Goal: an effective electron mass of 0.839 mₑ for LiTaO3 (R3c), within 0.006 mₑ, by adjusting the strain along [1-100] under uniaxial stress. Calculations: PBEsol, SIESTA. The crystal structures were relaxed with HSE06 before these calculations. The only settings available for runs are -1, 0, +1 and +2 %.

I started at 0 %, which gives 0.953 mₑ. The result is too high. I made a second run at +2 % to find the direction, and it gives 0.839 mₑ. This meets the target of 0.839 mₑ within the tolerance, and I stopped after two runs.